Task: find the biaxial strain in the (001) plane at which the volume per atom of Al5InSb6 (Pm) reaches 30.388 Å³, within 0.040 Å³. Calculations use PET-OMAD-S in UPET 0.3.1. Runs can only be made at the following settings: -1, -0.5, 0, +0.5 and +1 %.

The first run, at 0 %, gives 29.946 Å³.

The result so far is too low, and stretching a crystal usually gives it more volume. On that basis the search continues with +1 %, which returns 30.397 Å³.

+1 % gives 30.397 Å³, which is within tolerance. The search is complete after two runs.

An interpolation between the runs places exactly 30.388 Å³ at about +0.980 %.